Calculations with PBE in CP2K are used to find at which pressure the lattice parameter c of Ti2MoN3 (Immm) equals 9.074 Å, within 0.007 Å. Calculations are available only at 0, 4, 8 and 12 GPa.

At 0 GPa, the first calculation gives 9.175 Å. The value found up to this point is too high. Pressure usually shortens the lattice parameters, so the search moves to 8 GPa, where the result is 9.095 Å. That moved toward the target without reaching it. The next run goes further, to 12 GPa, and gives 9.058 Å. The search ends without a match. Between 8 GPa and 12 GPa, two adjacent settings, the result crosses the target of 9.074 Å, although neither comes within the tolerance. Of the two, 12 GPa comes closest with 9.058 Å. Interpolating linearly gives a setting of about 10.3 GPa.

All the runs described above are collected in the following table, in the order they were carried out.

```
pressure (GPa)  c (Å)
0               9.175
8               9.095
12              9.058
```